Using PBEsol in the unnamed code, the share of O replaced by Cl was adjusted from run to run to bring the distance to the site's neighbours of BiVO4 (I4_1/a) to 2.3300 Å, within 0.0040 Å. The available settings are limited to 0, 3.12, 6.25 and 12.5 %.

A first calculation at 12.5 % returns 2.3691 Å. The first run used a setting at one end of the available range, and its value was too high. Only settings on one side therefore remain, and the next is 3.12 %, which gives 2.3224 Å. The target lies between the results at 3.12 % and 12.5 %, so 6.25 %, between the two, is tried next. It gives 2.3326 Å. That lies close enough to 2.3300 Å, and the search stops after three runs.